We calculate the mean nearest-neighbour distance of 11 crystals of three elements one after the other with PBEsol in VASP 6.6.1, until a value lies within 0.03 Å of 1.75 Å.

The mean atomic mass of each candidate is already known and listed below.

```
candidate,structure,mean atomic mass (u)
CdGeN2,R3m,53.3
MnFeB,Ima2,40.5
AlGaH6,Imma,12.8
Bi2TeO6,R-3,71.3
RbBr2Cl,P4/mmm,70.2
TiTaGe2,Cmmm,93.5
ZnHgS2,Pmc2_1,82.5
AuSnBi,P3m1,174.9
Cs2SnCl6,Fm-3m,66.4
CuSnO3,R3c,46.1
AgSi2P3,Imm2,42.8
```

Earlier results show a trend for crystals of three elements. Those whose mean atomic mass is higher mostly have a larger mean nearest-neighbour distance, and this guides the selection. The search begins with AuSnBi, which gives 2.79 Å. Since the value is above the target, the next candidate has a lower mean atomic mass: CdGeN2 at 53.3 u, giving 1.92 Å. A linear estimate from the last two results points to a mean atomic mass near 29.5 u. The closest remaining candidate is MnFeB, at 40.5 u, with 2.10 Å. The result for MnFeB moved away from the target, against the rule of thumb, so the mean atomic mass is not all that counts. The search continues. Since the value is above the target, the next candidate has a lower mean atomic mass: AlGaH6 at 12.8 u, giving 1.73 Å. With this result the crystal in question is found, after four runs.